Biaxial strain in the (0001) plane required for a target mean nearest-neighbour distance in WC (WC type)

This record addresses the following question: at which biaxial strain in the (0001) plane does the mean nearest-neighbour distance of WC (WC type) reach 2.194 Å, within 0.001 Å? The answer is determined by calculations with r2SCAN in GPAW. Calculations are available only at the following settings: -1, -0.5, 0, +0.5 and +1 %.

A first calculation at 0 % gives 2.199 Å.

As stretching a crystal usually moves its atoms apart, and the value obtained so far was too high, the search continued with −0.5 %. The result was 2.194 Å. This is within the tolerance, and the search ends here.